Matching a desired maximum zone-centre phonon frequency without LO shift within a set of crystals that contain tin

The question here is which of 16 crystals that contain tin has a maximum zone-centre phonon frequency without LO shift of 348 cm⁻¹, within 30 cm⁻¹. The maximum zone-centre phonon frequency without LO shift is calculated one candidate at a time with r2SCAN in the unnamed plane-wave code. The table below gives the volume per atom of the candidates, as obtained in earlier calculations.

| candidate | structure | volume per atom (Å³) |
|---|---|---|
| Cd2SnS3 | P-3m1 | 21.68 |
| TiSn | NiAs type | 22.23 |
| Si3SnO8 | C2/m | 8.76 |
| VSnO4 | Pmn2_1 | 12.05 |
| Cu2SnTe3 | Imm2 | 28.71 |
| Ba2TiSnO6 | Fm-3m | 13.40 |
| NiSn | CsCl type | 15.85 |
| Cs2Sn2O3 | R-3m | 26.25 |
| SnS2 | Pbcn | 22.45 |
| InCo4Sn2Sb | I4/mmm | 17.02 |
| CdSnPb2Se4 | R3m | 27.23 |
| ZrSn3C4 | P-43m | 16.26 |
| GeSnC4 | P3m1 | 11.38 |
| Ge5Sn7 | P3m1 | 29.99 |
| Ag5Sn | R32 | 18.23 |
| Sn5PbTe6 | C2/m | 32.78 |

Among crystals that contain tin, a larger volume per atom has mostly gone together with a lower maximum zone-centre phonon frequency without LO shift in earlier results. The search uses this as a guide.

A first calculation, for Ba2TiSnO6, yields 755 cm⁻¹. This is too high, so a crystal with a larger volume per atom is next: SnS2, whose volume per atom is 22.45 Å³. It gives 348 cm⁻¹. This is the crystal that was looked for, so the search ends here.